At which pressure does the density of Cu2ZnSnS4 (I-4) come to 4.8 g/cm³? We accept results within 0.1 g/cm³. The calculations use r2SCAN in VASP. The runs are limited to 0, 4, 8 and 16 GPa.

We start at 0 GPa. The result is 4.6 g/cm³. The value so far is too low. We know that pressure raises the density. So the next run used 8 GPa. It gave 5.0 g/cm³.

From the last two runs, a straight line puts the target near 4.0 GPa. We use 4 GPa, which is nearest. This gives 4.8 g/cm³. So the target of 4.8 g/cm³ is met within the tolerance. It took three runs.